The aim is the biaxial strain in the (001) plane at which Zn4CdSe5 (I-4m2) has a mean nearest-neighbour distance of 2.469 Å (tolerance 0.002 Å). Runs were done with PET-MAD-S 1.6 in UPET. Only -2.4, -1.2, 0, +1.2 and +2.4 % can be run, and nothing in between.

First run, at +1.2 %: 2.486 Å. Current result: too high. Stretching a crystal usually moves its atoms apart, so the correction points one way, and -1.2 % is the next run. It gives 2.469 Å. That is within the tolerance of the target, so the search stops here after two runs.